For FeNi3 (Cu3Au type), the biaxial strain in the (001) plane is adjusted until the calculated density lies within 0.010 g/cm³ of 8.474 g/cm³. All runs use MACE-MPA-0 in MACE 0.3.16. The set of permitted settings is restricted to -1, 0, +1 and +2 %.

The search begins at +1 %, where the value obtained is 8.548 g/cm³. Present result: too high. Relevant relation: stretching a crystal usually lowers its density. Next setting: +2 %. Result at +2 %: 8.475 g/cm³. The tolerance is met, and no further runs are needed. The search took two runs.